Which of the crystals of space group Fmm2 meets a set volume per atom

Among 13 crystals of space group Fmm2, we look for a volume per atom of 10.737 Å³ within 0.500 Å³. Candidates are run one after another with PBE+D3(BJ) in VASP.

For guidance, the known mean atomic mass of every candidate is listed here.

```
candidate     mean atomic mass (u)
AlB7P8                          22
AlB6N7                          14
InB6Sb7                         74
InB6P7                          28
InB6N7                          20
Cu2TeSe2S2                      68
Zr2TiSnN4Cl4                    46
AlB6Sb7                         67
InB6As7                         50
AlB6AsN6                        18
B6SbN7                          20
Cu2SiP2Cl2                      41
AlB6PN6                         15
```

Earlier results for crystals of space group Fmm2 show that those with a higher mean atomic mass mostly have a larger volume per atom. This guides the choice of candidates. First up is Cu2SiP2Cl2: 20.942 Å³. With the result too high, we turn to AlB6N7, which has a lower mean atomic mass (14 u). Result: 9.422 Å³. A linear estimate based on the last two results gives a mean atomic mass of about 17 u. Of the remaining crystals, AlB6AsN6 is closest at 18 u, and its result is 10.764 Å³. Here the search ends, since this is the crystal that was looked for.